Adjusting the thickness of a film with (10-10) faces to bring AlN (P6_3/mmc) to a target ionisation energy

AlN (P6_3/mmc): which thickness of a film with (10-10) faces gives an ionisation energy of 5.57 eV, to within 0.02 eV? Calculations with HSE06@PBE in GPAW 26.7.0 should answer this. Structures were relaxed beforehand with PBE. The available settings are 5.7, 8.6, 11.5 and 14.3 Å. No runs are possible between or beyond them.

Began at 5.7 Å and got 5.81 eV. An end setting was used first and its value is too high. Only one side is left to search, and 11.5 Å comes next, with 5.45 eV. The results at 5.7 Å and 11.5 Å fall either side of the target. A run at 8.6 Å, between them, comes out at 5.56 eV. This is close enough to 5.57 eV, so the search ends here, after three runs.